Finding the biaxial strain in the (010) plane that sets the mean nearest-neighbour distance of Pd2TeSe3 (P2_1)

For Pd2TeSe3 (P2_1), the biaxial strain in the (010) plane is changed until the mean nearest-neighbour distance is 2.559 Å, within 0.001 Å. All runs are done with PBEsol in Quantum ESPRESSO. Only the values -2.25, -1.5, -0.75 and 0 % can be sampled in the calculations.

The starting point is -0.75 %. It gives 2.557 Å.

The value is too low at this point. We moved to 0 %, since stretching a crystal usually moves its atoms apart. The new value is 2.559 Å. The value is within the tolerance. No further runs are needed. The search took two runs.